### Finding the pressure that gives AlRh (CsCl type) a target volume per atom

Here we search for the pressure that brings the volume per atom of AlRh (CsCl type) to 13.34 Å³ within 0.02 Å³, using PBE in ABINIT. Only 0, 2.5, 5 and 7.5 GPa can be chosen as settings for a run.

We begin with 0 GPa, which gives 13.52 Å³. The current value is too high, and since pressure lowers the volume per atom, we choose 5 GPa for the next run. It yields 13.19 Å³. A linear estimate from the last two runs puts the target near 2.7 GPa. We run at 2.5 GPa, the closest available setting, and get 13.35 Å³. With this, we are within the tolerance of the target, and no further runs are needed.